Question: which of 12 crystals that contain carbon reaches a density of 7.89 g/cm³, within 0.30 g/cm³? Candidates are taken one by one and calculated with LDA in SIESTA.

Each candidate's mean atomic mass is known beforehand:

| candidate | structure | mean atomic mass (u) |
|---|---|---|
| WC | wurtzite | 98 |
| Mn6AlSnC2 | P4/mmm | 50 |
| Ge3Sn4C | P-43m | 88 |
| Si3Ge2Sn2C3 | R3m | 50 |
| Zr3TaC4 | P-6m2 | 63 |
| Nb4SiCN2 | C2/m | 55 |
| Ti2VCN2 | C2/m | 31 |
| Mo3P2C | R32 | 60 |
| W2SiC | R-3m | 102 |
| Ge2C | I4_1/amd | 52 |
| GePb2C | R3m | 125 |
| NbW2MoC4 | Cmm2 | 76 |

The choice is guided by a trend seen earlier for crystals that contain carbon. Those with a higher mean atomic mass mostly show a higher density.

Candidate 1 is WC. The calculation gives 13.30 g/cm³. Too high, so a lower mean atomic mass is wanted next. Mn6AlSnC2, with 50 u, gives 7.69 g/cm³. That matches the target 7.89 g/cm³ within the tolerance, and the search ends after two runs.